**Tuning the minimum direct gap of MgO (rock salt) by thickness of a film with (001) faces**

Target: a minimum direct gap of 3.619 eV for MgO (rock salt), within 0.020 eV. Setting varied: thickness of a film with (001) faces. Method: PBEsol in VASP 6.6.1. Values are available at 4.2, 8.4, 12.6 and 16.8 Å. Other settings have no entries.

The search begins at 4.2 Å, with a result of 3.415 eV. At the end setting of the first run, the value was too low. So the search can only move one way. 12.6 Å comes next, with a result of 3.712 eV. The target lies between the results at 4.2 Å and 12.6 Å. So the next run is at 8.4 Å, between them. It gives 3.633 eV. This matches the target of 3.619 eV within the tolerance. The search stops after three runs.